At which pressure does the band gap of AlAgSe2 (I-42d) reach 1.13 eV, within 0.01 eV? Calculations with LDA in Quantum ESPRESSO answer this. The structures used here are not relaxed with the present method but had been relaxed earlier with PBE. For this question the available settings are 0, 1.5, 3 and 6 GPa, and the answer must be drawn from among them.

The first run, at 0 GPa, gives 0.85 eV. Because the opening run used a setting at the end of the range and fell short, every remaining candidate lies on a single side of it. We take 3 GPa next and obtain 1.00 eV. A straight line through the last two points meets the target at about 5.6 GPa. The nearest available setting, 6 GPa, yields 1.13 eV. The target of 1.13 eV is thus met within the tolerance, and the search ends.